Biaxial strain in the (0001) plane as a control on the mean nearest-neighbour distance of WMoTeS3 (P3m1)

The task is to find the biaxial strain in the (0001) plane at which the mean nearest-neighbour distance of WMoTeS3 (P3m1) reaches 2.474 Å, within 0.001 Å, using PET-OMat-S+D3(BJ) calculations in UPET. Runs are possible at 0, +1, +2 and +3 % only, so the answer has to be one of these settings.

At 0 %, the first run yields 2.460 Å. With the value too low, the choice of the next setting follows from the fact that stretching a crystal usually moves its atoms apart. It is +1 %, with a result of 2.467 Å. Linear estimation from the last two runs gives about +2.0 %. At +2 %, the closest setting available, the result is 2.474 Å. This is within the tolerance, and the search ends after three runs.